The aim here is to find the biaxial strain in the (0001) plane at which the volume per atom of Al3Ir (P6_3/mmc) reaches 15.27 Å³, within 0.06 Å³. The calculations use PBEsol in the unnamed plane-wave code. Calculations were possible only at -4.5, -3, -1.5 and 0 %.

Starting with −1.5 %, we get 14.86 Å³. The value so far is too low. Since stretching a crystal usually gives it more volume, the next setting should lie on the side that corrects this, so we try 0 %, which gives 15.25 Å³. The result is within the tolerance, so the search is complete after two runs in total.